Question: at what biaxial strain in the (0001) plane is the density of ScAuGe (P6_3mc) equal to 9.652 g/cm³, within 0.010 g/cm³? Method: PET-OMAD-S calculations with UPET. Only the settings -1, -0.5, 0, +0.5 and +1 % are available for runs.

The first run, at 0 %, gives 9.589 g/cm³. The current value is too low. Since stretching a crystal usually lowers its density, we choose -0.5 %, and the result is 9.653 g/cm³. The result is within the tolerance, so no more runs are needed. The search took two runs. For exactly 9.652 g/cm³, interpolation between the runs gives about -0.492 %.